Identifying films with (11-20) faces that contain chlorine with a target ionisation energy

Using GPAW 26.7.0 at the PBE level, we calculate the ionisation energy of 12 films with (11-20) faces that contain chlorine one at a time until a value of 6.48 eV, within 0.10 eV, is found. The geometries used here were obtained from earlier relaxations with PBEsol.

Previously computed values of the band gap are collected for all candidates in the following table.

```
candidate           crystal structure    film  band gap (eV)
LiAgCl2(11-20)                   R-3m   7.4 Å            2.6
LiAg2BrCl2(11-20)                P3m1   3.8 Å            2.7
Ag2BrCl(11-20)                   R-3m   7.9 Å            1.0
Na3YCl6(11-20)                    R-3   7.0 Å            4.6
RbBa2PCl2(11-20)                P-6m2   8.9 Å            0.9
Ca2SbCl(11-20)                   P3m1   6.9 Å            1.0
RbKCl2(11-20)                    R-3m   4.5 Å            4.2
Li2BrCl(11-20)                   P3m1   8.0 Å            5.4
Mg2AsCl(11-20)                    R3m  10.9 Å            0.8
NaLiCl2(11-20)                   R-3m  11.3 Å            4.8
Cd2AsCl(11-20)                   P3m1   8.8 Å            0.7
Cs2TiBr3Cl3(11-20)                R3m  14.8 Å            1.7
```

The choice of candidates is guided by the observation, from earlier results for films with (11-20) faces that contain chlorine, that a larger band gap tends to coincide with a higher ionisation energy.

1. Li2BrCl(11-20) is calculated first and gives 7.23 eV.
2. The result is above the target, so RbKCl2(11-20), with a smaller band gap of 4.2 eV, is calculated next and gives 5.73 eV.
3. Joining the two most recent results with a straight line indicates a band gap of roughly 4.8 eV. NaLiCl2(11-20), at 4.8 eV, is the closest remaining choice and returns 6.45 eV.

The target is reproduced within the tolerance, and this crystal is accordingly selected.